This section seeks the pressure that brings the density of ZrH2 (I4/mmm) to 5.957 g/cm³, within 0.020 g/cm³. The calculations are done with PBEsol in VASP. Within this work, runs are possible at 0, 4, 8 and 12 GPa and at no other settings.

The first run, at 0 GPa, gives 5.784 g/cm³. It is known that pressure raises the density. With the present value too low, the next run therefore uses 8 GPa, which yields 6.096 g/cm³. Linear estimation from the last two runs gives about 4.4 GPa. Of the available settings, 4 GPa lies nearest, and it yields 5.945 g/cm³. This is within the tolerance, so the search ends here.